The goal is a band gap of 1.184 eV for PtGe2Se3S3 (single layer), within 0.006 eV. We change the biaxial strain in its plane and calculate the band gap with HSE06@PBE, using GPAW. The crystal structures were relaxed beforehand with another method, PBE. The available settings are 0, +0.5, +1 and +2 %. No other values can be used.

Run 1 is at +1 %. We get 1.202 eV.

This is too high. One run does not show which way to go. So we make a second run at +2 %. It gives 1.260 eV.

We draw a straight line through the last two results. It meets the target at about +0.69 %. We run at +0.5 %, the closest setting we have, and get 1.171 eV.

The search ends without a match. The results for +0.5 % and +1 % enclose 1.184 eV, but both miss the tolerance. We report +0.5 %, which gives 1.171 eV. A straight line between the two points gives roughly +0.71 %.